Target: a uniaxial stress of -7.0 GPa ± 0.6 GPa for Co4Pd (Cmcm). Setting varied: strain along [100] under uniaxial stress. Method: PBE in Quantum ESPRESSO. Runs are available only at -3, -1.5, +1.5 and +3 %.

A first calculation at -1.5 % yields -3.0 GPa.

The last result is too high. Given that more stretching needs more tensile stress, the search continues with -3 %. The result there is -6.7 GPa.

This meets the target of -7.0 GPa within the allowed deviation. No further runs are needed.